# Sifting through crystals that contain titanium for a given band gap

Which of 10 crystals that contain titanium has a band gap of 1.872 eV, within 0.070 eV? Calculations with r2SCAN in GPAW 26.7.0, one candidate at a time, can find out. The structures themselves come from an earlier relaxation with LDA.

The table below lists the mean atomic mass of each candidate, known beforehand.

| candidate | mean atomic mass (u) |
|---|---|
| TiGeC2 (P6_3mc) | 36 |
| Li8TiO6 (P6_3cm) | 13 |
| TiRu (CsCl type) | 74 |
| TiAlNi2 (Heusler) | 48 |
| TiAlWC (P-6m2) | 68 |
| ZrTiC2 (P6_3mc) | 41 |
| Sc2TiGeO6 (R3) | 31 |
| TiMo (R-3m) | 72 |
| TiFe8WMo2 (P3m1) | 73 |
| La2TiRuO6 (Fm-3m) | 52 |

Among crystals that contain titanium, a higher mean atomic mass has mostly gone together with a smaller band gap in earlier results, and that pattern guides the search. To begin, Li8TiO6 is calculated. Its band gap is 4.725 eV. Above the target, then. Next in line is La2TiRuO6, chosen for its higher mean atomic mass of 52 u, and it gives 0.482 eV. A straight line through the last two results puts the target at a mean atomic mass of about 39 u. Of the candidates left, ZrTiC2 comes nearest (41 u), and it gives 0.675 eV. Below the target, then. Next in line is Sc2TiGeO6, chosen for its lower mean atomic mass of 31 u, and it gives 1.875 eV. This is the crystal the search was looking for, found after four runs.